**On the share of Ru replaced by Al required for a target density in ScRu (CsCl type)**

For ScRu (CsCl type), the share of Ru replaced by Al is sought at which the density comes to 7.41 g/cm³, with a tolerance of 0.20 g/cm³. Each run uses PET-OMat-S as implemented in UPET 0.3.1. The available runs are restricted to the settings 0, 25, 50, 75 and 100 %.

A first calculation at 75 % gives 4.07 g/cm³. As the value is too low and its dependence on the setting is not yet known, the next run is placed at 100 %. It gives 3.09 g/cm³. Since the last step increased the distance to the target, the setting is changed to 50 %, on the opposite side. The result is 5.07 g/cm³. The last change went the right way but fell short, so the next run is made further on, at 25 %. It gives 6.18 g/cm³. The last step moved in the right direction but not far enough. The next run, at 0 %, goes further and gives 7.32 g/cm³. The value is within the tolerance of the target, so the search stops here, after five runs in total.